### Exercise: the pressure that gives Al2Pt (antifluorite) a chosen mean nearest-neighbour distance

Exercise: at which pressure does the mean nearest-neighbour distance of Al2Pt (antifluorite) reach 2.520 Å, within 0.001 Å? Calculations with LDA in GPAW answer this. Runs are possible only at 0, 1.5, 3 and 4.5 GPa.

Run 1, at 0 GPa, gives 2.537 Å. So far the result is too high, and pressure usually brings the atoms closer together. This points to 3 GPa, which gives 2.520 Å. This matches 2.520 Å within the tolerance, which ends the search.